Searching crystals that contain strontium for a crystal with the shear modulus I need

Here 13 crystals that contain strontium are screened for a shear modulus of 17.27 GPa, with a tolerance of 3.00 GPa, by calculating one candidate after the other with MACE-MPA-0 in MACE 0.3.16.

Earlier calculations already give the formation energy for every candidate, as listed here:

\begin{tabular}{lrr}
\hline
candidate & structure & formation energy (eV/atom) \\
\hline
BaSr2O3 & Cmcm & -2.6993 \\
BaSr2PbO & P4/mmm & -1.4625 \\
BaSrZrGeO6 & F-43m & -2.8755 \\
Sr2TiRuO6 & Fm-3m & -2.6169 \\
Sr2ZrNbO6 & P4/m & -3.1296 \\
SrLi8MgB4O12 & P2/m & -2.5174 \\
BaSrAl8 & C2/m & -0.2345 \\
SrCa2PbO & P4/mmm & -1.5669 \\
BaSrHf2O6 & Fm-3m & -3.5218 \\
Sr2AlO4 & I4/mmm & -2.8114 \\
Na2SrSnO4 & P-6m2 & -1.8749 \\
SrMnPbBi & I4/mmm & -0.1743 \\
Sr2SnPbO6 & P4/mmm & -2.0430 \\
\hline
\end{tabular}

In earlier results for crystals that contain strontium, those with a higher formation energy have mostly had a lower shear modulus, and this guides the choice here.

1. The search begins with Sr2TiRuO6, for which the shear modulus is 68.68 GPa.
2. Being too high, this calls for a candidate with a formation energy that is higher. BaSrAl8, at −0.2345 eV/atom, gives 28.15 GPa.
3. The result is too high, so a crystal whose formation energy is higher comes next. That is SrMnPbBi (−0.1743 eV/atom), which gives 15.42 GPa.

This is the one we were after, which ends the search after three runs.